The question addressed here is what biaxial strain in the (001) plane gives W4Se5S3 (Pm) a density of 8.694 g/cm³, allowing a deviation of 0.020 g/cm³. It is answered by calculations with r2SCAN+D3(BJ) in VASP. Results can be obtained at -1.6, -0.8, 0, +0.8 and +1.6 %, but not at intermediate or further settings.

The value obtained at -1.6 %, the starting point, is 8.909 g/cm³.

So far the value is too high. It is known that stretching a crystal usually lowers its density. The search therefore continues with 0 %, and the result is 8.684 g/cm³.

The tolerance is satisfied with this run, which concludes the search after two runs.